Starting from 10 crystals that contain strontium, candidates were calculated one by one with PBE in CP2K 2026.2 to find one with a formation energy of -3.2858 eV/atom, within 0.1000 eV/atom.

The volume per atom of each candidate was known from earlier calculations and is listed below.

| candidate | structure | volume per atom (Å³) |
|---|---|---|
| Sr3Zr2O7 | I4/mmm | 15.4 |
| BaSr2Zr3O9 | P-3m1 | 14.9 |
| SrHfO3 | P4/mbm | 13.9 |
| SrAl2Ga2 | P-3m1 | 24.7 |
| SrHfTi2O6 | P4/mmm | 11.8 |
| SrGaGeH | P3m1 | 20.1 |
| BaSrZrNbO6 | F-43m | 14.5 |
| SrLi3AlTe4 | P-43m | 31.5 |
| Sr2SnPbO6 | P4/mmm | 15.2 |
| BaSrZr2O6 | Amm2 | 15.0 |

The choice of the next candidate was guided by earlier results for crystals that contain strontium: in these, a larger volume per atom was mostly found together with a higher formation energy.

The search started from Sr3Zr2O7, which gave -3.1763 eV/atom.

This was too high, so a crystal with a smaller volume per atom came next: BaSr2Zr3O9, with a volume per atom of 14.9 Å³. It gave -3.2571 eV/atom.

This crystal met the target of -3.2858 eV/atom and was therefore the one sought.